Here we search 10 crystals of space group Cm that contain phosphorus for one with a band gap of 1.93 eV, with a tolerance of 0.07 eV. Each step is a revPBE calculation in GPAW 26.7.0 for a single candidate. Before these calculations, the crystal structures had been relaxed with a different method, PBE.

We already have the mean atomic mass for all the candidates, as listed here.

\begin{tabular}{lr}
\hline
candidate & mean atomic mass (u) \\
\hline
Al5GaP6 & 33 \\
Al2SbP & 52 \\
AlGaInP3 & 51 \\
AlGa2InP4 & 51 \\
AlGaIn3P5 & 60 \\
In3SbAsP & 95 \\
In6SbAsP4 & 84 \\
Ga4AsP3 & 56 \\
AlIn3As2P2 & 73 \\
Al2GaP3 & 36 \\
\hline
\end{tabular}

Earlier results for crystals of space group Cm that contain phosphorus show that those with a higher mean atomic mass mostly have a smaller band gap. We can use this to guide our choice.

We start with AlGa2InP4. The calculation gives 1.12 eV. Since the value falls short, we look for a lower mean atomic mass. Al5GaP6 has 33 u, and its result is 1.92 eV. This is within the tolerance of the target, so this crystal is the one we were looking for.